The aim is to find, among 10 crystals that contain scandium, one with a minimum direct gap of 1.4 eV, within 0.1 eV. Candidates are calculated one after another with PBE in VASP 6.6.1.

The table below gives the mean nearest-neighbour distance of every candidate, taken from earlier calculations.

| candidate | mean nearest-neighbour distance (Å) |
|---|---|
| Sc3AlN4 (I4/mmm) | 2.16 |
| ScCuTe2 (P3m1) | 2.67 |
| Sc5InN6 (Cmmm) | 2.24 |
| Y6ScInN8 (P2/m) | 2.40 |
| Y4Sc2GaInN8 (Pm) | 2.31 |
| YSc2GaN4 (I4/mmm) | 2.20 |
| LuScAl2O6 (R3) | 1.95 |
| Y3Sc2InN6 (P3m1) | 2.36 |
| YScGa4N6 (Cm) | 2.00 |
| Sc2PbB2Se7 (R32) | 2.18 |

For crystals that contain scandium, earlier results show that the minimum direct gap is mostly smaller where the mean nearest-neighbour distance is larger. This helps in choosing which candidate to try.

The search starts with Sc2PbB2Se7, which gives 1.9 eV. The result is above the target. A crystal with a larger mean nearest-neighbour distance is next, Sc5InN6 at 2.24 Å, and it gives 0.5 eV. Joining the last two results by a straight line suggests a mean nearest-neighbour distance of about 2.20 Å. YSc2GaN4, at 2.20 Å, is the nearest remaining candidate and gives 0.5 eV. No match was found. Judging by the results so far and the rule behind the search, the mean nearest-neighbour distance of the wanted crystal should lie between 2.18 Å and 2.20 Å. No candidate left to try has a mean nearest-neighbour distance in that interval. The closest was Sc2PbB2Se7, at 1.9 eV.